# Finding the biaxial strain in the (001) plane that gives SiGeSn2O8 (Pmmm) a chosen mean nearest-neighbour distance

For SiGeSn2O8 (Pmmm), a mean nearest-neighbour distance of 1.918 Å is targeted, with a tolerance of 0.002 Å. The biaxial strain in the (001) plane is varied, and each setting is calculated with PBEsol in VASP. Only the settings -1, 0, +1 and +2 % are accessible in the calculations.

At 0 %, the result is 1.906 Å. The last result was too low. The correction follows from the fact that stretching a crystal usually moves its atoms apart. The next run was made at +2 %. This gave 1.929 Å. The last two runs suggest, by a linear estimate, a setting of about +1.0 %. The closest available one is +1 %. It gives 1.918 Å. With this result, the target of 1.918 Å is met within the tolerance. The search is complete.